# Locating the pressure that yields a desired mean nearest-neighbour distance for CaO (rock salt)

This section locates the pressure at which the calculated mean nearest-neighbour distance of CaO (rock salt) equals 2.33 Å, within 0.01 Å. All runs use PBE+D3(BJ) in VASP 6.6.1. Only the settings 0, 5, 10, 15 and 20 GPa are admissible for the calculations.

We start at 0 GPa and obtain 2.39 Å. The value obtained so far is too high. It is known that pressure usually brings the atoms closer together, so the search moves to 5 GPa and obtains 2.36 Å. A straight line through the last two runs reaches the target at about 10.0 GPa. The nearest available setting, 10 GPa, gives 2.33 Å. With 2.33 Å at 10 GPa, the target is reached. In total, three runs were needed.